The question is which thickness of a film with (010) faces brings the surface energy of TaVO5 (P2_1/m) to 0.599 J/m², within 0.008 J/m². It is answered by r2SCAN calculations carried out with VASP. Runs are available at 3.7, 5.6, 7.4 and 9.3 Å and at no intermediate or further settings.

At 5.6 Å, the first calculation gives 0.618 J/m². The first value exceeds the target. To find which way to go, 7.4 Å is tried next, which gives 0.641 J/m². The wrong direction was chosen in the last step, so the next setting is 3.7 Å. It gives 0.597 J/m². This is within the tolerance, so the search ends after three runs.